Target: a mean nearest-neighbour distance of 2.4578 Å for Al6CuIr (P-6m2), within 0.0020 Å. Setting: pressure. Method: r2SCAN in VASP. Calculations are available only at 0, 2.5, 5 and 7.5 GPa.

The search begins at 0 GPa, with a result of 2.4876 Å. So far the value is too high. The next setting is 2.5 GPa, chosen because pressure usually brings the atoms closer together. It gives 2.4720 Å. A straight line through the last two runs reaches the target at about 4.8 GPa. The nearest available setting is 5 GPa. It gives 2.4578 Å. The tolerance is met, and the search ends here.